# Picking one of the cadmium-doped crystals by its change in volume per atom

The question here is which of 12 cadmium-doped crystals has a change in volume per atom of 0.748 %, within 0.100 %. The change in volume per atom is calculated with PET-OMAD-S in UPET, one candidate at a time. The table below lists the distance to the site's neighbours for each candidate, taken from earlier calculations.

| candidate | crystal structure | defect | mean distance to neighbours (Å) |
|---|---|---|---|
| Al2GaIn2Sb5 | Imm2 | Cd-doped, cell of 30 atoms | 2.7671 |
| Ta6ZnNi | Pm-3 | Cd-doped, cell of 32 atoms | 2.9007 |
| Ta2Ag2Te3S3 | Amm2 | Cd-doped, cell of 30 atoms | 2.6216 |
| Li11Mg | P-6m2 | Cd-doped, cell of 48 atoms | 2.9979 |
| AlCo2Si2 | P-3m1 | Cd-doped, cell of 45 atoms | 2.4670 |
| AlGaSbAs | P3m1 | Cd-doped, cell of 48 atoms | 2.6880 |
| In3Pd2 | P-3m1 | Cd-doped, cell of 30 atoms | 2.7745 |
| Na3CuO2 | Ibam | Cd-doped, cell of 24 atoms | 2.3128 |
| Tl2BiSbTe4 | P-1 | Cd-doped, cell of 32 atoms | 3.1229 |
| Ga6P5N | Cm | Cd-doped, cell of 36 atoms | 2.2994 |
| GaIn3N4 | Pm | Cd-doped, cell of 32 atoms | 2.2526 |
| AlGaMo6 | Pm-3 | Cd-doped, cell of 32 atoms | 2.7958 |

In earlier results for cadmium-doped crystals, the ones with a larger distance to the site's neighbours were mostly the ones whose change in volume per atom was smaller, and that guided the order of the search. I started with Cd-doped Na3CuO2, which gave 1.268 %. The result lies above the target. The next candidate was Cd-doped AlCo2Si2, with a larger distance to the site's neighbours of 2.4670 Å, and it gave 1.378 %. The result for Cd-doped AlCo2Si2 did not follow the rule of thumb and moved away from the target. The distance to the site's neighbours is clearly not the only thing that matters, so I kept going. Since the result is above the target, I moved to a larger distance to the site's neighbours and took Cd-doped Ta2Ag2Te3S3 (2.6216 Å), which gave 0.683 %. Since that is close enough to 0.748 %, this crystal is the one the search was meant to find, and the search ends after three runs.